The goal is an electron affinity of 2.67 eV, within 0.10 eV. There are 10 films with (0001) faces to choose from, and each is calculated with LDA in VASP 6.6.1 only when needed. Before these calculations, the structures had been relaxed with another method, PBE. Before starting, look at the band gap of the candidates, which earlier calculations provide:

\begin{tabular}{lrrr}
\hline
candidate & crystal structure & film & band gap (eV) \\
\hline
Si2SO3(0001) & – & 7 Å, S at the surface & 2.629 \\
LiTaO3(0001) & R-3 & 19.3 Å & 4.362 \\
ZnSnO3(0001) & R-3 & 9.5 Å & 1.883 \\
AlGaO3(0001) & R-3 & 8.9 Å & 3.421 \\
Si2SeO3(0001) & – & 7 Å, Se at the surface & 2.176 \\
Sn3N4(0001) & P6\_3/m & 3.5 Å & 1.088 \\
In2S3(0001) & R-3c & 6.0 Å & 1.096 \\
AlN(0001) & P6\_3/mmc & 18.8 Å & 3.150 \\
SiO2(0001) & – & 7 Å, O at the surface & 3.394 \\
Si3N4(0001) & P6\_3/m & 4.4 Å & 1.190 \\
\hline
\end{tabular}

To pick the next candidate, we use a trend seen in earlier results for films with (0001) faces: a larger band gap mostly comes with a smaller electron affinity.

The search begins with Si3N4(0001), whose electron affinity is 4.93 eV. The result is too high, so the search moves to a larger band gap. For AlGaO3(0001), with 3.421 eV, the value is 3.53 eV. Too high. A larger band gap is needed, so LiTaO3(0001) (4.362 eV) is next, giving 2.70 eV. The search among the candidates therefore ends with this crystal, whose result lies within the tolerance.